To determine the thickness of a film with (110) faces that gives CdSe (zinc blende) a band gap of 1.30 eV (within 0.04 eV), I performed calculations with LDA in Quantum ESPRESSO. I did not relax the structures with the method used for the properties but beforehand, with r2SCAN. The available data are limited to the settings 4.4, 6.6, 8.8 and 11 Å.

At 8.8 Å, the starting point, the result is 1.20 eV. This is too low. Since one run does not tell me in which direction to move, I made a second run at 4.4 Å, which gives 1.76 eV.

The target thus lies between the results at 4.4 Å and 8.8 Å, so I tried 6.6 Å, which lies between them. It gives 1.31 eV. This lies within the tolerance of the target, so I end the search here, after three runs.

The table below lists all the runs described above, in the order in which I made them.

```
thickness (Å)	band gap (eV)
8.8	1.20
4.4	1.76
6.6	1.31
```